The question is at which share of Te replaced by Se the electronic permittivity of BeTe (zinc blende) reaches 6.21, within 0.08. We answer it with PW91 calculations in VASP 6.6.1. Structure relaxation was done first, with PBEsol, and the values here build on those structures. Only 0, 25, 50, 75 and 100 % are possible settings for a run here.

Run one, at 0 %: 7.45. The first run used an end of the available range and gave a value above the target. Only settings on one side remain, so 50 % is run next. It gives 6.82. A linear estimate through the last two runs points to about 98 %. We run the nearest setting, 100 %, and obtain 6.02. The target lies between the results at 50 % and 100 %, so we try 75 % in between. It gives 6.43. The target 6.21 falls between the results for 75 % and 100 %, which sit next to each other in the list of settings. Both miss the tolerance. The best we can do is 100 %, with 6.02. Interpolating linearly, the target would be hit at about 88 %.